Matching a wanted bulk modulus within crystals that contain magnesium

Among 12 crystals that contain magnesium, one with a bulk modulus of 152.0 GPa, within 5.0 GPa, is sought. Candidates are calculated one at a time with PBE in the unnamed code. The table lists the formation energy of each candidate, as obtained in earlier calculations.

\begin{tabular}{lrr}
\hline
candidate & structure & formation energy (eV/atom) \\
\hline
MgZnCd2S4 & Amm2 & -0.8544 \\
Mg2SnSe3 & P-3m1 & -0.9339 \\
Mg2Zn3Te3Se2 & R3m & -0.7303 \\
Mg3ZnHg2Se6 & P3m1 & -0.7957 \\
MgAlInO4 & R3m & -2.3739 \\
MgGe2O5 & Cmcm & -1.8481 \\
MgZnO2 & P-4m2 & -2.0114 \\
MgPb4Te2Se3 & R3m & -0.5902 \\
Ca2MgGe2Pb & P-4m2 & -0.2771 \\
Mg4Si3SnN8 & R3m & -0.6287 \\
MgAuSn & half-Heusler & -0.4486 \\
Li2MgSn & P4/mmm & -0.2839 \\
\hline
\end{tabular}

The choice is guided by earlier results for crystals that contain magnesium: where the formation energy is higher, the bulk modulus is mostly lower.

The first candidate is Mg2Zn3Te3Se2, with a bulk modulus of 42.9 GPa. Too low. Next is MgAlInO4, whose formation energy is lower at −2.3739 eV/atom, giving 154.9 GPa. The result is within the tolerance, and this crystal is the one sought.